For MgO (rock salt), the pressure is sought at which the minimum direct gap equals 5.70 eV, with a tolerance of 0.05 eV. The values are obtained from calculations with PBEsol in the unnamed code. Only the settings 0, 5, 10 and 20 GPa are accessible to calculation.

At 0 GPa, the first run produces a value of 4.62 eV. Because the initial run employed an extreme setting and its result fell short of the target, the search can continue in one direction only. The setting 5 GPa is taken next and yields 4.91 eV.

Drawing a straight line through the two most recent runs gives an estimate of about 18.6 GPa. Of the available settings, 20 GPa lies nearest, and the run there gives 5.67 eV. With this result the target of 5.70 eV is met within the tolerance, and the search is complete.